Which of these 11 crystals that contain germanium reaches a density of 7.0 g/cm³, within 0.3 g/cm³? Candidates are calculated singly with PBE in the unnamed code.

Known beforehand is the mean atomic mass of every candidate:

```
candidate   structure  mean atomic mass (u)
Si6GeSn          P3m1                  45.0
Si3GeSnC3          Pm                  39.0
Ge11Pb           P3m1                  83.8
TiNiGe2        Pmn2_1                  63.0
NiPtSiGe       Pmc2_1                  88.6
NbWSi2Ge2        Amm2                  79.7
Pt6Si5Ge           Pm                 115.3
In2Pd3Ge         R-3m                 103.6
ZnGeAs2           R3m                  72.0
GeSb2Te2S2      I-4m2                  90.8
Si7Ge           P-43m                  33.7
```

For crystals that contain germanium, earlier results show that those with a higher mean atomic mass mostly have a higher density, so the choice follows mean atomic mass.

The first candidate is NiPtSiGe, with a density of 10.2 g/cm³. This is too high, so a crystal with a lower mean atomic mass comes next: TiNiGe2, with a mean atomic mass of 63.0 u. It gives 7.0 g/cm³. This is the one looked for. It agrees with 7.0 g/cm³ within the tolerance.